The task is to determine the thickness of a film with (11-20) faces at which the density of states near the Fermi level of PtRu (WC type) reaches 1.35 states/eV per atom, within 0.02 states/eV per atom. This is addressed by calculations with rMS-RPBEl in VASP. Calculations are available only at the following settings: 4.1, 5.5, 6.9 and 8.2 Å.

The starting point is 4.1 Å. The result there is 1.74 states/eV per atom. With the first run at the limit of the range giving too high a value, the remaining settings all lie on one side of it. Of these, 5.5 Å is taken next. The result is 1.52 states/eV per atom. The last step went in the right direction but not far enough. The next run, at 6.9 Å, gives 1.44 states/eV per atom. Moving in the same direction, a run is made at 8.2 Å, since the previous step fell short. It gives 1.34 states/eV per atom. The result agrees with the target of 1.35 states/eV per atom within the tolerance, so no further runs are needed.